Among 10 crystals that contain phosphorus, I look for one with an effective electron mass of 0.189 mₑ, within 0.010 mₑ, calculating one candidate at a time with PBE+D3 in GPAW.

Earlier calculations give the band gap for each candidate, listed below.

```json
[
  {"candidate": "BaLiGaP2", "structure": "I-4m2", "band gap (eV)": 0.52},
  {"candidate": "AlGa2In2As3P2", "structure": "Cm", "band gap (eV)": 0.54},
  {"candidate": "MgZnPI", "structure": "P3m1", "band gap (eV)": 0.82},
  {"candidate": "Ca2PI", "structure": "R-3m", "band gap (eV)": 1.61},
  {"candidate": "GaAlP2", "structure": "P3m1", "band gap (eV)": 1.58},
  {"candidate": "InP", "structure": "wurtzite", "band gap (eV)": 0.65},
  {"candidate": "AlP", "structure": "wurtzite", "band gap (eV)": 1.95},
  {"candidate": "GaP", "structure": "wurtzite", "band gap (eV)": 1.33},
  {"candidate": "AlGa2In2P5", "structure": "Cm", "band gap (eV)": 1.31},
  {"candidate": "Al2InP3", "structure": "P3m1", "band gap (eV)": 1.30}
]
```

The choice follows a trend from earlier results for crystals that contain phosphorus: a larger band gap mostly comes with a larger effective electron mass.

1. First comes AlP. Its effective electron mass is 0.325 mₑ.
2. Since the result lies above the target, I pick GaAlP2, whose band gap is smaller at 1.58 eV. It gives 0.356 mₑ.
3. The value for GaAlP2 moves away from the target, which shows that the band gap is not the whole story. Since the result lies above the target, I pick Al2InP3, whose band gap is smaller at 1.30 eV. It gives 0.352 mₑ.
4. That is too high, so I take a crystal with a smaller band gap next: InP, whose band gap is 0.65 eV. It gives 0.054 mₑ.
5. From the last two results, a straight line gives about 0.94 eV for the band gap. I take MgZnPI (0.82 eV), the nearest candidate left, and get 0.195 mₑ.

This meets the target 0.189 mₑ within the tolerance, and the search ends with this crystal.